Among 10 crystals of space group I-4, we look for one whose band gap comes to 4.2 eV, allowing 0.2 eV either way. We calculate the band gap with PBE0@PBE in GPAW 26.7.0, one crystal at a time. Before these calculations, the crystal structures had been relaxed with PBE. Before we start, it helps to look at the known mean atomic mass of each candidate, listed below.

| candidate | mean atomic mass (u) |
|---|---|
| AlPO4 | 20.33 |
| ZrSi5N8 | 24.55 |
| AlGa4As5 | 68.05 |
| AlGaAg2Te4 | 102.86 |
| In2CdSe4 | 93.99 |
| HfSnSe4 | 102.18 |
| HfSi5N8 | 30.78 |
| SnCO4 | 32.45 |
| AlNO4 | 17.50 |
| InPS4 | 45.67 |

Earlier calculations on crystals of space group I-4 show a trend that guides our choice: crystals of this kind with a higher mean atomic mass mostly have a smaller band gap.

We start with SnCO4, whose band gap comes out as 5.1 eV. To bring the value down, a crystal with a higher mean atomic mass is needed. InPS4, with a mean atomic mass of 45.67 u, gives 4.1 eV. We can stop here: this crystal meets the target of 4.2 eV.